At what isotropic strain does the shortest interatomic distance of Hf (hcp) reach 3.250 Å, within 0.008 Å? Calculations with PBEsol in the unnamed code answer this. The choice of setting is limited to 0, +1.18, +3.6 and +5.08 %.

We start at +1.18 % and get 3.133 Å. Current value: too low. Because stretching the lattice lengthens the bonds, we move to +5.08 %. Result: 3.253 Å. With 3.253 Å, the run at +5.08 % meets the target of 3.250 Å. In total, two runs were needed.